Which biaxial strain in the (001) plane gives YAgTeS (Pmm2) the wanted in-plane stress

r2SCAN calculations in GPAW 26.7.0 are used to find the biaxial strain in the (001) plane that gives YAgTeS (Pmm2) an in-plane stress of 0.938 GPa. A result within 0.200 GPa counts as a match. The choice of setting is limited to -2, -1, +1 and +2 %.

The search starts at -2 %. The result there is -1.933 GPa.

The value so far is too low. It is known that more stretching needs more tensile stress. The next setting is therefore +1 %. It gives 0.935 GPa. The search ends here, after two runs. The result is within the tolerance.